# A search of crystals that contain nitrogen for a prescribed effective electron mass

This section searches 13 crystals that contain nitrogen for an effective electron mass of 0.42 mₑ within 0.04 mₑ, calculating one candidate at a time with LDA in CP2K. All calculations use structures relaxed beforehand with PBEsol.

For each candidate, the table below gives the minimum direct gap obtained in previous calculations.

| candidate | structure | minimum direct gap (eV) |
|---|---|---|
| YSc3B2N6 | Cm | 2.21 |
| Sc2InN3 | Cmcm | 1.24 |
| YScN2 | R3m | 2.13 |
| Ge2SnN4 | Imma | 0.86 |
| Zr3Si3N8 | R3 | 2.37 |
| Sc2GaN3 | P-3m1 | 1.90 |
| AlGa2In2N5 | Imm2 | 0.93 |
| Y6AlInN8 | P-42m | 0.62 |
| ZnSiN2 | R-3m | 2.71 |
| AlGaIn3N5 | Cm | 0.76 |
| Sc4InN5 | Immm | 0.69 |
| Si5GeN8 | I-4 | 3.81 |
| Sc3InN4 | I4/mmm | 0.57 |

The selection relies on a trend found earlier for crystals that contain nitrogen: a larger minimum direct gap mostly accompanies a larger effective electron mass.

1. Starting with Y6AlInN8, one obtains 0.28 mₑ.
2. This is too low, so a crystal with a larger minimum direct gap is taken next: AlGa2In2N5, with a minimum direct gap of 0.93 eV. It gives 0.12 mₑ.
3. Contrary to expectation, the calculation for AlGa2In2N5 moves the result away from the target. The minimum direct gap is therefore not decisive by itself. The search is continued. Since the value is too low, the search moves to a larger minimum direct gap and takes Sc2GaN3 (1.90 eV), which yields 0.39 mₑ.

The crystal sought has thereby been found, after three runs in total.